Question: at which biaxial strain in the (001) plane does the volume per atom of HfNbCN (P4/mmm) reach 11.378 Å³, within 0.010 Å³? Calculations with PBEsol in VASP 6.6.1 are used to find out. Runs can be done only at 0, +0.5, +1 and +1.5 %.

At +0.5 % the result is 11.291 Å³. Current value too low. As stretching a crystal usually gives it more volume, +1.5 % is the setting to try now. It gives 11.469 Å³. A straight line through the last two runs reaches the target at about +0.99 %. The nearest available setting is +1 %, which gives 11.380 Å³. This meets the target of 11.378 Å³. Search ends.

Each run from the steps above appears here in sequence.

```
strain (%)  volume per atom (Å³)
0.5                       11.291
1.5                       11.469
1                         11.380
```